### Matching a target ionisation energy within films that contain lithium

Which of 8 films that contain lithium comes to an ionisation energy of 4.5 eV, give or take 0.1 eV? To find out, PBE+D3(BJ) calculations in VASP are run for one candidate at a time. Before these calculations, each structure was relaxed with PBEsol.

The table below lists the band gap for each candidate, taken from earlier calculations.

| candidate | crystal structure | film | band gap (eV) |
|---|---|---|---|
| Li2SnN2(11-20) | P-3m1 | 9.8 Å | 0.8 |
| Li2AlGaO4(010) | C2/m | 5.7 Å | 3.1 |
| LiCuS2(100) | Pnnm | 11.7 Å | 0.6 |
| Na3LiS4(11-20) | P-6m2 | 10.8 Å | 1.2 |
| KNaLi2Te2(110) | Pmma | 7.0 Å | 1.8 |
| LiC(010) | Immm | 21.7 Å | 2.6 |
| NaLiAl2Se4(110) | C222_1 | 13.2 Å | 2.4 |
| Li3SbO4(100) | I4/mmm | 10.4 Å | 1.8 |

Within films that contain lithium, previous results suggest that a larger band gap usually comes with a higher ionisation energy, so the band gap serves as a guide.

The search opens with Na3LiS4(11-20), for which the result is 4.2 eV.

As the result is too low, the search moves to a larger band gap and takes KNaLi2Te2(110) (1.8 eV), which comes out at 4.4 eV.

With this the result falls inside the tolerance, which identifies the crystal that was looked for.